Which of 13 crystals that contain magnesium has a band gap of 2.7 eV, within 0.2 eV? Candidates are calculated one at a time, using PBEsol in GPAW. The structures were relaxed beforehand with PBE. For every candidate, the mean atomic mass is already known:

```
candidate   structure  mean atomic mass (u)
MgZn5O6          P3m1                 37.27
MgAu2SnSe4       C2/m                106.60
BaMgTi2O6        Amm2                 35.34
Mg3ZnO4          R-3m                 25.29
MgCd2SnSe4       Pmm2                 85.46
Mg5ZnO6          Cmmm                 23.57
MgZrO3            R3c                 32.71
MgZnCd2Te4        I-4                103.11
Mg5Te3Se2        C2/m                 66.23
CaMg4Zr         P-6m2                 38.09
MgSnN2          P-6m2                 42.76
MgGa2Se4        I-42m                 68.52
MgWH2O5           P-1                 32.24
```

The choice is guided by earlier results for crystals that contain magnesium. There, a higher mean atomic mass usually means a smaller band gap.

Candidate one is MgWH2O5. Result: 4.6 eV. The value lies above the target. A candidate with a higher mean atomic mass is needed. Mg5Te3Se2, at 66.23 u, gives 0.8 eV. A straight line through the last two results points to a mean atomic mass of roughly 49.23 u. Among those left, MgSnN2 is nearest with 42.76 u. Its result is 0.0 eV. The rule of thumb fails for MgSnN2. The result moved away from the target. The mean atomic mass is only a partial guide. To raise the value, MgZrO3 was calculated next, its mean atomic mass being 32.71 u and thus lower. The result was 4.7 eV. By a linear estimate, the target lies near a mean atomic mass of 36.99 u. The next candidate is MgZn5O6 (37.27 u), the closest left. It gives 0.9 eV. The value lies below the target. A candidate with a lower mean atomic mass is needed. BaMgTi2O6, at 35.34 u, gives 2.8 eV. This is the crystal sought. The search ends after six runs.